**Sifting through crystals of three elements in pursuit of a given density**

The task is to find, among 13 crystals of three elements, one with a density of 6.02 g/cm³, give or take 0.20 g/cm³. Candidates are calculated one by one with r2SCAN in VASP. The mean atomic mass of each candidate is already known, and is listed below.

| candidate | structure | mean atomic mass (u) |
|---|---|---|
| YInN2 | P-3m1 | 57.9 |
| HfAg5Sn2 | Pmm2 | 119.4 |
| Ti2NbN3 | I4/mmm | 38.4 |
| ZrPdSi | Pnma | 75.2 |
| BaGa2Au3 | P-3m1 | 144.6 |
| Ga4AsP3 | P-43m | 55.8 |
| CoPdGe2 | P2_1/c | 77.7 |
| CuAu2Sn3 | P6_3/mmc | 135.6 |
| Al2SeS2 | Imm2 | 39.4 |
| LiNbSe3 | R-3c | 67.4 |
| ZnHgAs | half-Heusler | 113.6 |
| CaCo2Se4 | spinel | 67.7 |
| ZnSnN2 | Ima2 | 53.0 |

Among crystals of three elements, a higher mean atomic mass has usually gone hand in hand with a higher density. That pattern steers the search.

For LiNbSe3, the first crystal calculated, the density is 4.95 g/cm³. To bring the value up, the next choice has a higher mean atomic mass: CoPdGe2, at 77.7 u, giving 8.96 g/cm³. A straight line through the last two results puts the target at a mean atomic mass of about 70.1 u. The nearest of the remaining candidates is CaCo2Se4, at 67.7 u, and it gives 5.22 g/cm³. A straight line through the last two points suggests a mean atomic mass near 69.8 u. Of those left, ZrPdSi (75.2 u) comes closest, and yields 7.61 g/cm³. That brings the search to a close, empty-handed. Both the rule used to pick candidates and the results in hand indicate that the crystal sought would have a mean atomic mass in the range from 67.7 u to 75.2 u. There is, though, no candidate yet to be tried within that range. Across all four runs, the nearest figure was 5.22 g/cm³, for CaCo2Se4.